## Search over biaxial strain in the (001) plane for a given density of Si5SnC2 (Cm)

The aim is to find the biaxial strain in the (001) plane at which the density of Si5SnC2 (Cm) reaches 3.746 g/cm³, within 0.010 g/cm³. This is determined from r2SCAN calculations in VASP. No runs can be made at settings other than -3, -1.5, 0, +1.5 and +3 %.

The first run, at 0 %, gives 3.595 g/cm³.

The value so far is too low. Since stretching a crystal usually lowers its density, the next setting is −1.5 %, which gives 3.669 g/cm³.

A linear estimate based on the last two runs gives roughly −3.1 %. The next run uses −3 %, nearest to that, and yields 3.743 g/cm³.

The value falls inside the tolerance, which ends the search.

Runs described in this section are collected below in the order they were carried out.

| strain (%) | density (g/cm³) |
|---|---|
| 0 | 3.595 |
| −1.5 | 3.669 |
| −3 | 3.743 |